At which share of Sr replaced by Ba does the lattice parameter c of Sr6SnPbO2 (P4/mmm) reach 10.3949 Å, within 0.0300 Å? We answered this with calculations using LDA in VASP 6.6.1. The available runs are restricted to 0, 33.3, 50, 83.3 and 100 %, and intermediate settings were not computed.

At 100 %, the starting point, the result is 10.7595 Å. With the first run at an extreme setting giving too high a value, there was only one way to go, and 50 % was run next, giving 10.4092 Å. The target, 10.3949 Å, is thus reached within the tolerance after two runs, and the search ends.